A search among crystals that contain caesium for a given effective electron mass

This search goes through 11 crystals that contain caesium to find one with an effective electron mass of 0.66 mₑ within 0.01 mₑ. The calculations use revPBE in GPAW, one crystal at a time. The crystal structures used here had been relaxed beforehand with PBE.

Previous calculations have established the band gap of each candidate. These values are collected here.

<table>
<tr><th>candidate</th><th>band gap (eV)</th></tr>
<tr><td>Cs2Te3 (Cmc2_1)</td><td>0.56</td></tr>
<tr><td>Cs2SnI4Br2 (I4/mmm)</td><td>0.50</td></tr>
<tr><td>Cs4Te5Se (Cm)</td><td>0.53</td></tr>
<tr><td>CsTlPb2Br6 (Pmn2_1)</td><td>2.86</td></tr>
<tr><td>Cs2TlBiBr6 (Fm-3m)</td><td>1.77</td></tr>
<tr><td>Cs2Se3 (Cmc2_1)</td><td>0.84</td></tr>
<tr><td>Cs4TeSe5 (Cm)</td><td>0.84</td></tr>
<tr><td>CsTl3Pb4Br12 (Pm)</td><td>2.77</td></tr>
<tr><td>Cs3TlPb4Br12 (Pm)</td><td>2.89</td></tr>
<tr><td>Cs2TeSe2 (Cmc2_1)</td><td>0.85</td></tr>
<tr><td>CsLiSO (P3m1)</td><td>1.05</td></tr>
</table>

Earlier results for crystals that contain caesium show that those with a larger band gap mostly have a larger effective electron mass. This guides the choice of the next candidate. The search begins with Cs2Se3. Its calculated effective electron mass is 0.56 mₑ. The result lies below the target. We therefore move to a larger band gap and calculate Cs2TlBiBr6 (1.77 eV), which yields 0.25 mₑ. The result for Cs2TlBiBr6 moved away from the target, against the rule of thumb. The band gap is evidently not all that counts, and the search continues. Since the value is too low, the next candidate is Cs3TlPb4Br12, with a larger band gap of 2.89 eV. Its result is 0.66 mₑ. This crystal is the one sought, and the search ends with three runs in total.